To find the pressure at which ScAs (rock salt) has a Young's modulus of 142.03 GPa (within 2.00 GPa), I ran a series of PET-OMAD-S calculations in UPET. Please keep in mind that only 0, 5, 10 and 15 GPa can be computed. Intermediate settings are not accessible.

At 0 GPa, the calculation gives 129.10 GPa.
An extreme setting was used first, and the value it produced is too low. The remaining options are all on one side, so the next run is at 5 GPa, with the result 141.10 GPa.
The result is within the tolerance, which ends the search after two runs.